Which of these 10 crystals that contain silicon reaches a band gap of 3.55 eV within 0.10 eV? Running them in turn with LDA in GPAW 26.7.0. Structures were relaxed beforehand with a different method, PBEsol. Known mean atomic mass for each candidate:

| candidate | mean atomic mass (u) |
|---|---|
| ZrSiO4 (I4_1/a) | 30.6 |
| YTaSi2O8 (I-4m2) | 37.8 |
| SnSiO4 (C222_1) | 35.1 |
| Si3Ge (R3) | 39.2 |
| Si3SnO8 (Immm) | 27.6 |
| MoSiO4 (Cmmm) | 31.3 |
| Ni4Si3Ge (Amm2) | 49.0 |
| NiSi (P2_13) | 43.4 |
| In2Ag2Si (Cm) | 94.7 |
| CoSi2 (fluorite) | 38.4 |

Among crystals that contain silicon, earlier results link a higher mean atomic mass to a smaller band gap in most cases. The choice follows this.

First candidate: NiSi. Band gap: 0.00 eV. This is below the target, so a crystal with a lower mean atomic mass is next: Si3SnO8, with 27.6 u. It gives 3.54 eV. So this crystal meets the target of 3.55 eV. Search finished after two runs.